My aim was to find the pressure for which the mean nearest-neighbour distance of Si (diamond) comes to 2.344 Å with an accuracy of 0.001 Å. I did this with PBEsol in Quantum ESPRESSO. Only 0, 0.5, 1 and 1.5 GPa could be used as settings in my runs.

My first run, at 1.5 GPa, gave 2.340 Å. The value so far was too low. Since pressure usually brings the atoms closer together, I moved to 0.5 GPa, which gave 2.348 Å. From a linear estimate based on the last two runs, the target should be at about 1.00 GPa. I ran the closest available setting, 1 GPa, and got 2.344 Å. Because this result is within the tolerance of the target, I did not need any further runs.